We want the strain along [001] under uniaxial stress at which VAlFe2 (Heusler) has a density of 7.36 g/cm³, give or take 0.01 g/cm³. I used LDA in SIESTA 5.4.2 to find it. At the moment the only settings I can compute are -4.5, -3, -1.5 and 0 %.

At 0 %, the first result is 7.20 g/cm³. The current value is too low. The relevant fact here is that stretching a crystal usually lowers its density. Following it, the next setting is -1.5 %. That run gives 7.25 g/cm³. A linear estimate through the last two runs points to about -4.8 %. -4.5 % is the nearest setting available, and it gives 7.36 g/cm³. That is close enough to the target of 7.36 g/cm³, and I stopped there.